A target bulk modulus among crystals with the zinc-blende structure

Out of 11 crystals with the zinc-blende structure, one with a bulk modulus of 91.95 GPa is sought, within 5.00 GPa. Each candidate is calculated in turn with PET-MAD-S 1.6 in UPET. The table below gives the volume per atom of every candidate, taken from earlier calculations.

| candidate | volume per atom (Å³) |
|---|---|
| InN | 15.59 |
| CuO | 11.15 |
| SnC | 16.10 |
| InAs | 28.41 |
| BeS | 14.43 |
| GeSn | 29.08 |
| ZnSe | 22.73 |
| YP | 31.07 |
| CuS | 17.23 |
| ScN | 14.42 |
| SiC | 10.35 |

For crystals with the zinc-blende structure, earlier results show that the bulk modulus is mostly lower where the volume per atom is larger. This helps in choosing which candidate to try.

First comes ScN, with a bulk modulus of 135.58 GPa. The result is above the target. A crystal with a larger volume per atom is next, ZnSe at 22.73 Å³, and it gives 60.69 GPa. A linear estimate through the last two points gives a volume per atom of about 19.26 Å³. The nearest candidate still untried is CuS, at 17.23 Å³, and it gives 93.65 GPa. That matches the target of 91.95 GPa, so this is the crystal sought. The search stops here.